Let us ask at what pressure the band gap of KTaO3 (cubic perovskite) equals 2.92 eV, allowing a tolerance of 0.02 eV. The answer comes from calculations with r2SCAN, made in the unnamed code. Only a discrete set of settings can be examined here, namely -2, -1, 0, 1.8, 4.2, 9, 18, 30, 45 and 60 GPa.

A first calculation at 0 GPa yields 2.64 eV. Too low, then. To learn which way the value moves, a second run is made at 30 GPa, yielding 2.92 eV. This is close enough to the target, and no further run is needed.